# Finding the biaxial strain in the (0001) plane at which HfSe2 (CdI2 type) reaches a target volume per atom

Here is how I found the biaxial strain in the (0001) plane at which HfSe2 (CdI2 type) has a volume per atom of 24.73 Å³, to within 0.10 Å³. All runs were done with rev-vdW-DF2 in CP2K 2026.2. The settings open to us are -3, -1.5, 0, +1.5 and +3 %, and no other values can be run.

To begin with I tried -3 %, which gave 24.09 Å³.

Since the value was too low and stretching a crystal usually gives it more volume, the sensible next step was -1.5 %. It gave 24.67 Å³.

Since this lies within the tolerance, the search was complete after two runs.